Search over pressure for a set lattice parameter b in Ni4SiGe3 (Pm)

Calculations with PBE, run in VASP 6.6.1, are used to find the pressure at which Ni4SiGe3 (Pm) has a lattice parameter b of 3.434 Å to within 0.001 Å. No settings other than 0, 1.5, 3 and 6 GPa are available for calculation.

First run: 3.459 Å at 0 GPa.

Because pressure usually shortens the lattice parameters, a value that is too high points towards 1.5 GPa. That setting yields 3.450 Å.

From the last two runs, a linear estimate places the target at roughly 4.2 GPa. The run at 3 GPa, the nearest setting, yields 3.443 Å.

A linear estimate from the last two runs puts the target near 4.9 GPa. The closest setting available, 6 GPa, gives 3.434 Å.

That is close enough to 3.434 Å, and the search finishes here.